To find out which biaxial strain in the (001) plane gives W2Mo2SeS7 (Pm) an effective hole mass of 0.800 mₑ, within 0.005 mₑ, we carry out a series of PBE+D3(BJ) calculations in VASP. Calculations are available only at the following settings: -1.5, -1, -0.5 and 0 %.

The first run, at -1 %, gives 0.760 mₑ. This is too low, and from one run alone we cannot tell which way to go. A second run at -1.5 % gives 0.802 mₑ. The result lies within the tolerance of the target value, so no further runs are needed.